I searched 13 crystals that contain zinc for a minimum optical phonon frequency of 67.7 cm⁻¹, allowing 6.0 cm⁻¹. The calculations were made with PBE in SIESTA, one candidate after another.

Earlier calculations provide the bulk modulus for all of the candidates, which I list here.

```
candidate     structure  bulk modulus (GPa)
NaZn2TlF6          Pmm2               67.90
ZnAlPd     half-Heusler               98.67
ZnHgSe2            P3m1               49.25
Na6ZnCd2           C2/m               16.70
HgZnTe2           P-4m2               50.73
ZnCdW2O8             P2              113.86
MgZnO2             R-3m              173.96
ZnPtGe2           P-3m1               81.71
Zn3HgSeS3          P3m1               58.31
ZnCdTe2          Pmc2_1               43.87
Zn3Te2Se         P6_3mc               54.15
ZnHgS2             P3m1               58.21
MgZn2CdS4          P3m1               57.12
```

For crystals that contain zinc, earlier results indicate that the minimum optical phonon frequency is mostly higher where the bulk modulus is higher. The choice of candidates followed this.

Starting with MgZnO2, I obtained a minimum optical phonon frequency of 183.4 cm⁻¹. The result being too high, the next candidate was ZnAlPd, which has a lower bulk modulus (98.67 GPa). It gave 185.1 cm⁻¹. The result for ZnAlPd moved away from the target, against the rule of thumb, so the bulk modulus is evidently not all that counts. I continued the search nonetheless. As the value was too high, I moved to Na6ZnCd2, whose bulk modulus of 16.70 GPa is lower. It gave 24.5 cm⁻¹. The last two results, taken on a straight line, point to a bulk modulus of about 38.75 GPa. With 43.87 GPa, ZnCdTe2 comes nearest of the remaining candidates, and its result was 31.9 cm⁻¹. Since this falls short of the target, I turned to a crystal with a higher bulk modulus, namely NaZn2TlF6 (67.90 GPa), and obtained 55.8 cm⁻¹. A linear estimate from the last two results gives a bulk modulus of about 79.86 GPa. The closest remaining candidate is ZnPtGe2, with 81.71 GPa, which gave 62.2 cm⁻¹. The search can stop here, as this crystal matches the target value, 67.7 cm⁻¹.